Which of 15 crystals that contain zinc has a formation energy of -0.637 eV/atom, within 0.080 eV/atom? Candidates were calculated one at a time with PBEsol in GPAW. Values of the mean nearest-neighbour distance from earlier calculations are given below for all candidates.

| candidate | structure | mean nearest-neighbour distance (Å) |
|---|---|---|
| Zn3HgSeS3 | P3m1 | 2.364 |
| Zn2BeHg3S6 | Cm | 2.306 |
| ZnSnB4 | Pmmm | 2.036 |
| BaZn2AsP | P4mm | 2.595 |
| MgZnSe2 | Cm | 2.475 |
| Zn4Cd2Hg2P4BrCl3 | Fmm2 | 2.401 |
| Na2ZnGeO4 | C222_1 | 1.924 |
| Mg2ZnCdTe4 | P-4m2 | 2.733 |
| ZnCuO2 | C2/m | 2.108 |
| ZnSiO3 | R-3 | 1.823 |
| ZnS | wurtzite | 2.318 |
| Zn2Pb2Te2SeS | P3m1 | 2.570 |
| TiZn2 | P6_3/mmc | 2.586 |
| ZnCdO2 | P3m1 | 2.013 |
| Na2ZnSiO4 | C222_1 | 1.846 |

Among crystals that contain zinc, earlier results had shown that the formation energy was mostly higher where the mean nearest-neighbour distance was larger. The candidates were picked with this in mind.

The first candidate was ZnS, with a formation energy of -0.827 eV/atom. This was too low, so a crystal with a larger mean nearest-neighbour distance came next: Zn4Cd2Hg2P4BrCl3, whose mean nearest-neighbour distance was 2.401 Å. It gave -0.410 eV/atom. Drawing a straight line through the last two results gave a mean nearest-neighbour distance of about 2.356 Å. Zn3HgSeS3, at 2.364 Å, was closest among those left and gave -0.608 eV/atom. The crystal sought had been found, after three runs.